## Search among point defects in crystals that contain selenium for a given change in volume per atom

Which of 8 point defects in crystals that contain selenium had a change in volume per atom of 0.7 %, to within 0.1 %, was determined by calculating one candidate at a time with r2SCAN in the unnamed code. Before the search, the distance to the site's neighbours of each candidate was known from earlier calculations. The values were these.

```json
[
  {"candidate": "Ag2HgSnSe2S2", "crystal structure": "C2", "defect": "Te-doped, cell of 32 atoms", "mean distance to neighbours (Å)": 2.789},
  {"candidate": "GaCuTeSe", "crystal structure": "I2_12_12_1", "defect": "P-doped, cell of 32 atoms", "mean distance to neighbours (Å)": 2.285},
  {"candidate": "ZnCdSeS", "crystal structure": "P3m1", "defect": "Ga-doped, cell of 36 atoms", "mean distance to neighbours (Å)": 2.543},
  {"candidate": "Sc2SeO2", "crystal structure": "I4/mmm", "defect": "Cl-doped, cell of 25 atoms", "mean distance to neighbours (Å)": 3.336},
  {"candidate": "Ti5Se4", "crystal structure": "I4/m", "defect": "I-doped, cell of 27 atoms", "mean distance to neighbours (Å)": 2.790},
  {"candidate": "Zn2Cd2SeS3", "crystal structure": "P3m1", "defect": "N-doped, cell of 32 atoms", "mean distance to neighbours (Å)": 2.033},
  {"candidate": "Zn4BeTe2Se3", "crystal structure": "Imm2", "defect": "Ga-doped, cell of 30 atoms", "mean distance to neighbours (Å)": 2.651},
  {"candidate": "GaCuSe2", "crystal structure": "I-42d", "defect": "10% Pt", "mean distance to neighbours (Å)": 2.479}
]
```

In earlier results for point defects in crystals that contain selenium, those with a larger distance to the site's neighbours had mostly shown a larger change in volume per atom. The candidates were selected on this basis.

The search started with Te-doped Ag2HgSnSe2S2, for which the result was 1.1 %. The result exceeded the target, and Ga-doped Zn4BeTe2Se3, whose distance to the site's neighbours was 2.651 Å, was chosen for its smaller distance to the site's neighbours. It gave 1.4 %. The result for Ga-doped Zn4BeTe2Se3 moved away from the target, against the rule of thumb, so the distance to the site's neighbours was not all that counted. The search went on. Since the value was above the target, the search moved to a smaller distance to the site's neighbours with GaCuSe2 with 10% Pt, at 2.479 Å, which gave 0.7 %. This crystal met the tolerance, and the search stopped after three runs.